### Screening crystals of two elements by maximum zone-centre phonon frequency without LO shift

We want a crystal with a maximum zone-centre phonon frequency without LO shift of 388.4 cm⁻¹, to within 20.0 cm⁻¹, from a list of 12 crystals of two elements. The calculations, with CHGNet 0.3.0 in the chgnet package, go one candidate at a time.

The mean atomic mass of every candidate is already known and is listed in the table below.

| candidate | mean atomic mass (u) |
|---|---|
| MgS (P6_3mc) | 28.18 |
| Cu2O (Pn-3m) | 47.70 |
| FePt3 (Cu3Au type) | 160.27 |
| ZrO2 (P4_2/mnm) | 41.07 |
| Ni3Ge (Cu3Au type) | 62.18 |
| ZrN (rock salt) | 52.62 |
| TaGe (zinc blende) | 126.79 |
| ScPt3 (Cu3Au type) | 157.55 |
| Si3Sn (P3m1) | 50.74 |
| TiB2 (P6/mmm) | 23.16 |
| Mg3Cd (Cu3Au type) | 46.33 |
| InC (P6_3/mmc) | 63.42 |

The choice of candidates is guided by what earlier results show for crystals of two elements: a higher mean atomic mass usually comes with a lower maximum zone-centre phonon frequency without LO shift.

1. We start with ZrO2. Its maximum zone-centre phonon frequency without LO shift is 729.3 cm⁻¹.
2. To bring the value down toward the target, we take TaGe, with a higher mean atomic mass of 126.79 u. Its result is 222.5 cm⁻¹.
3. This is too low, so the next candidate should have a lower mean atomic mass: InC, with 63.42 u. It gives 438.8 cm⁻¹.

That is where the search ends without a match. Judging by the results so far and the rule that guided the search, the crystal we are after should have a mean atomic mass between 63.42 u and 126.79 u, yet none of the candidates not yet tried falls in that range. The closest result, 438.8 cm⁻¹, came from InC.